We want to know at which biaxial strain in the (001) plane the mean nearest-neighbour distance of TiFeH2 (Cmmm) reaches 1.807 Å, within 0.002 Å. We answer this with PBE calculations in VASP. Runs are available at -2.4, -1.6, -0.8 and 0 % and at no other settings.

The first run, at -0.8 %, gives 1.832 Å. The value obtained so far is too high. Since stretching a crystal usually moves its atoms apart, the next run uses -2.4 %, which gives 1.807 Å. With this result inside the tolerance, we stop after two runs.